# Matching a target band gap within a set of crystals of three elements

The question is which of 11 crystals of three elements has a band gap of 2.605 eV, within 0.100 eV. The band gap is calculated for one candidate at a time with LDA in ABINIT 10.8.3. For each candidate we already have the mean nearest-neighbour distance from earlier calculations:

```
candidate,structure,mean nearest-neighbour distance (Å)
AlInP2,P-4m2,2.40
VGaFe2,Heusler,2.42
Zr2CN,R-3m,2.29
Al3GaO6,R3,1.85
YGa5N6,P3m1,1.95
NaLi2Bi,Heusler,2.94
SnPbO3,cubic perovskite,2.19
Ga2AsP,I-42d,2.36
BaCu2O2,I4_1/amd,1.96
ZrMoN2,P-6m2,2.17
TiTaN2,P-3m1,2.14
```

Earlier results for crystals of three elements suggest that a larger mean nearest-neighbour distance usually goes with a smaller band gap, and we use that to guide the choice.

For the first calculation I took Zr2CN. The result is 0.000 eV. Too low, so the next choice is Al3GaO6, whose mean nearest-neighbour distance is smaller at 1.85 Å. The result is 5.241 eV. A linear estimate based on the last two results points to a mean nearest-neighbour distance of around 2.07 Å. I took TiTaN2, whose mean nearest-neighbour distance of 2.14 Å is closest, and got 0.000 eV. Drawing a straight line through the last two points, the target corresponds to a mean nearest-neighbour distance near 2.00 Å. The nearest remaining crystal is BaCu2O2 (1.96 Å), which gives 1.168 eV. The value is below the target. A crystal with a smaller mean nearest-neighbour distance is needed, so I took YGa5N6 (mean nearest-neighbour distance of 1.95 Å), and it gives 1.839 eV. To sum up the five runs: the results and the search rule point to a mean nearest-neighbour distance somewhere between 1.85 Å and 1.95 Å for the crystal we want. Looking through the candidates not yet tried, none has a mean nearest-neighbour distance in that interval. The best result so far remains 1.839 eV, for YGa5N6.